**Finding the strain along [11-20] under uniaxial stress that gives LiTaO3 (R3c) a set volume per atom**

Task: find the strain along [11-20] under uniaxial stress at which the volume per atom of LiTaO3 (R3c) reaches 10.246 Å³ within 0.006 Å³, using LDA calculations in SIESTA. Runs can be made at -1, -0.5, 0, +0.5 and +1 % only.

First, at 0 %, the result is 10.184 Å³. So far the value is too low, and stretching a crystal usually gives it more volume. This points to +0.5 %, giving 10.214 Å³. The last two runs, joined by a straight line, point to about +1.03 %. At +1 %, the closest available, the result is 10.245 Å³. The result is close enough to 10.246 Å³, so the search is complete after three runs.